I want to find the strain along [010] under uniaxial stress at which Fe2CoNiPd2 (Amm2) has a density of 9.58 g/cm³, to within 0.01 g/cm³. The runs use PET-OMat-S in UPET. Runs are possible only at the following settings: -1.5, 0, +1.5 and +3 %.

I start at 0 %, which gives 9.56 g/cm³.

So far the result is too low. It is known that stretching a crystal usually lowers its density. That points to -1.5 % as the next setting, and it gives 9.59 g/cm³.

The result is within the tolerance, so no further runs are needed. The search took two runs in total.